### Finding the biaxial strain in the (010) plane that gives NbMo3N4 (C2/m) a target mean nearest-neighbour distance

The question addressed here is what biaxial strain in the (010) plane gives NbMo3N4 (C2/m) a mean nearest-neighbour distance of 2.1751 Å, to within 0.0010 Å. Each step is a calculation with PET-MAD-S 1.6, carried out in UPET. The available settings are limited to -1, -0.5, 0, +0.5 and +1 %.

Starting at -0.5 %, the value obtained is 2.1642 Å. It is known that stretching a crystal usually moves its atoms apart. As the value at this point was too low, 0 % was chosen next and returned 2.1697 Å. A straight line through the last two runs reaches the target at about +0.49 %. The nearest available setting is +0.5 %, which gives 2.1754 Å. As this is close enough to the target of 2.1751 Å, no further runs were needed.